The aim of this series is to determine at which share of Li replaced by Ag the formation energy of Li3In2 (R-3m) reaches -0.15 eV/atom, within 0.02 eV/atom. Calculations with r2SCAN in the unnamed plane-wave code are used to answer this. It should be noted that results can be obtained only at 0, 33.3, 66.7 and 100 %.

The initial run was made at 100 % and produced 0.03 eV/atom. The first run used the setting at one end of the range, and its value came out too high. That leaves only the settings on one side, so 33.3 % is tried next. It gives -0.28 eV/atom.

On a straight-line estimate through the last two results, the target lies at about 61 %. The next run was therefore made at 66.7 %, the nearest possible setting, and gave -0.15 eV/atom. This value agrees with the target of -0.15 eV/atom within the tolerance, and the search ends here.